The aim is to find the thickness of a film with (010) faces at which MgZn2O3 (Imm2) has a mean nearest-neighbour distance of 1.921 Å, to within 0.003 Å. I use PBEsol in VASP. Runs are available at 4.8, 9.7, 14.5 and 19.4 Å and at no other settings.

Starting at 4.8 Å, I get 1.882 Å. My first run used the setting at one end of the range, and its result came out too low. That leaves only settings on one side, so I ran 14.5 Å next, which gives 1.939 Å.

The results at 4.8 Å and 14.5 Å bracket the target. I try 9.7 Å in between and get 1.923 Å. This result lies within the tolerance of the target, and I stop after three runs.

Table of runs, in order of execution:

| thickness (Å) | mean nearest-neighbour distance (Å) |
|---|---|
| 4.8 | 1.882 |
| 14.5 | 1.939 |
| 9.7 | 1.923 |